For GeSnO2 (P4/nmm), the biaxial strain in the (001) plane is to be found at which the band gap comes to 0.76 eV, with a tolerance of 0.02 eV. The runs are done with LDA in CP2K 2026.2. Runs may be carried out at -1.5, 0, +1.5 and +3 %, and at no other settings.

The first run is made at +1.5 %, and 0.68 eV is obtained. This is too low, and with one run it is not yet known which way to go. A second run is made at -1.5 %, giving 0.35 eV.

The direction was wrong, so the other side is tried at +3 %. This yields 0.80 eV. A setting that meets the tolerance was not found. The results at +1.5 % and +3 %, which are neighbours among the available settings, lie on either side of 0.76 eV, and the one at +3 % is closest, with 0.80 eV. By linear interpolation, 0.76 eV would be reached at about +2.5 %.